# Solution: choosing the biaxial strain in the (111) plane that gives MgCu2 (cubic Laves) its wanted density

For MgCu2 (cubic Laves), find the biaxial strain in the (111) plane at which the density comes to 6.191 g/cm³ within 0.009 g/cm³. Each run is a calculation with PBEsol in VASP. At settings other than -2.25, -1.5, -0.75 and 0 %, no runs are possible.

Run one is made at 0 % and gives 6.013 g/cm³. The value so far is too low. Since stretching a crystal usually lowers its density, the next setting is -0.75 %, which gives 6.070 g/cm³.

A straight line through the last two runs reaches the target at about -2.34 %. The nearest available setting is -2.25 %, which gives 6.190 g/cm³. Here the result meets the target of 6.191 g/cm³ within the tolerance, and the search is finished.